At which thickness of a film with (11-20) faces does the ionisation energy of AlGaInAs3 (P3m1) come to 5.029 eV, to within 0.010 eV? This is answered here by PBE calculations using VASP. Calculations are available only at the settings 4.2, 6.2, 8.3 and 10.4 Å.

At 4.2 Å, a value of 5.322 eV is obtained.

At the outermost setting used in the first run, the value came out too high, which leaves only the settings on one side. Of these, 8.3 Å is taken next and gives 5.079 eV.

The direction is correct, but a larger step is needed. At 10.4 Å, a value of 5.026 eV is found.

The tolerance is met, and no further runs are needed. In all, three runs were made.

A complete record of the runs, arranged in the order of execution, is given in the table below.

```
thickness (Å)  ionisation energy (eV)
4.2                             5.322
8.3                             5.079
10.4                            5.026
```